Candidates: 14 crystals that contain germanium. Target density: 7.4 g/cm³, within 0.3 g/cm³. Method: r2SCAN in the unnamed plane-wave code, one candidate at a time. Each candidate's mean atomic mass is listed below. No calculation is needed for it.

| candidate | structure | mean atomic mass (u) |
|---|---|---|
| Ta3WSi4Ge4 | Cm | 94.13 |
| Cs2Ag2SiGeO6 | C2 | 56.52 |
| HfSiGe | F222 | 93.07 |
| Si4GePbN8 | Pm | 36.02 |
| Si13Ge | R3 | 31.27 |
| Si4GeC5 | I-4m2 | 24.50 |
| NiPtGe2 | Pmn2_1 | 99.76 |
| SiGe3 | P2/m | 61.49 |
| YAuGe | P6_3mc | 119.50 |
| Ca2SiGeN4 | I-4 | 29.61 |
| Si4GeC5 | I-4 | 24.50 |
| PdGeAs | half-Heusler | 84.66 |
| Sc2Al4FeGe2 | I4/mmm | 44.33 |
| ZrSiGeSnO8 | Imm2 | 36.55 |

Earlier results for crystals that contain germanium show a trend. Those with a higher mean atomic mass mostly have a higher density. This guides the choice.

Candidate one is HfSiGe. Result: 9.2 g/cm³.

That is too high. The next candidate has a lower mean atomic mass: PdGeAs, at 84.66 u. It gives 7.6 g/cm³.

This is the crystal sought. The search ends.